Memo: strain along [010] under uniaxial stress needed to reach a target band gap for Ge3SnSe4 (Pm)

Question: at which strain along [010] under uniaxial stress does the band gap of Ge3SnSe4 (Pm) reach 0.527 eV, within 0.007 eV? Calculations with rev-vdW-DF2 in VASP 6.6.1 are used to answer it. Runs are available only at -3.6, -2.4, -1.2 and 0 %.

At 0 %, the starting point, the result is 0.573 eV. Too high at the extreme setting means every candidate left lies on one side of it. The next run uses −2.4 % and returns 0.513 eV. The runs at −2.4 % and 0 % fall on either side of the target. At −1.2 %, in between, the value is 0.549 eV. The search ends without a match. The target of 0.527 eV lies between the results for −2.4 % and −1.2 %, two neighbouring settings, but neither is within tolerance. The closest is −2.4 %, with 0.513 eV. A straight line between the two results reaches the target at about −1.9 %.